Crystals of space group P2/m that contain oxygen: locating a crystal with a prescribed effective hole mass

From 9 crystals of space group P2/m that contain oxygen, a crystal with an effective hole mass of 1.837 mₑ, within 0.040 mₑ, was sought. Each candidate was calculated individually with PBE in Quantum ESPRESSO.

Values of the minimum direct gap from earlier calculations are given for all candidates in the table that follows.

| candidate | minimum direct gap (eV) |
|---|---|
| VAlCd4O8 | 0.4 |
| ZrSi2GeO8 | 1.5 |
| SrLi8MgB4O12 | 4.7 |
| ZrSi3O8 | 1.3 |
| ZrHf3O8 | 3.7 |
| HfTi3O8 | 2.0 |
| ZrTi3O8 | 2.0 |
| Mg7ZnO8 | 3.7 |
| ZrGe3O8 | 1.2 |

Earlier results for crystals of space group P2/m that contain oxygen had shown a tendency for those with a larger minimum direct gap to have a larger effective hole mass as well, and the search made use of this.

A first calculation for SrLi8MgB4O12 yielded an effective hole mass of 5.935 mₑ. The next candidate, VAlCd4O8, was chosen for its smaller minimum direct gap of 0.4 eV, because the previous value was too high. It gave 0.718 mₑ. A linear estimate from the two most recent results put the target near a minimum direct gap of 1.3 eV. The closest remaining candidate was ZrSi3O8, with 1.3 eV, which yielded 1.815 mₑ. This crystal was therefore the one sought, and the search ended.